I want to find, among 10 crystals that contain indium, one with a band gap of 2.1 eV within 0.1 eV. Each candidate is calculated separately with PBE in CP2K 2026.2. I did not relax the structures again, as this had been done beforehand with LDA.

Below is the mean atomic mass of every candidate, known before the search.

```
candidate	structure	mean atomic mass (u)
GaInS3	Cm	56.1
Cs2In2Br3F3	R3m	79.2
GaInPt4	P-6m2	160.8
AlIn2AsP2	Imm2	65.6
GaInSe3	Cm	84.3
GaIn2AsP2	Imm2	72.7
InAgAsI	R3m	106.1
GaInTe3	Cm	113.5
Al2InN3	Cm	35.1
In2Cd3GeO8	Cm	54.8
```

Earlier results for crystals that contain indium show that those with a higher mean atomic mass mostly have a smaller band gap. I use this to choose the next candidate. My first choice is GaIn2AsP2, which gives 0.7 eV. The result is below the target. Next I try Al2InN3, whose mean atomic mass is lower (35.1 u), and obtain 2.1 eV. This crystal is the answer, and I need no further candidates.